We look for the pressure that brings the minimum direct gap of ZnSnO2 (P4mm) to 1.45 eV, allowing a deviation of 0.01 eV. Each run uses PBE+D3(BJ) in SIESTA 5.4.2. The available settings are 0, 0.5, 1, 1.5 and 2 GPa, and no other values can be run.

We start at 0 GPa. The result is 1.66 eV. Next comes 1 GPa, which gives 1.55 eV. It is chosen because the first run, made at the extreme setting, gave a value that was too high, so only settings on the opposite side are left to try.

From a straight line through the two latest points, the target should be near 1.91 GPa. At 2 GPa, the nearest possible setting, we get 1.45 eV. The search is therefore complete after three runs, with the result within the tolerance.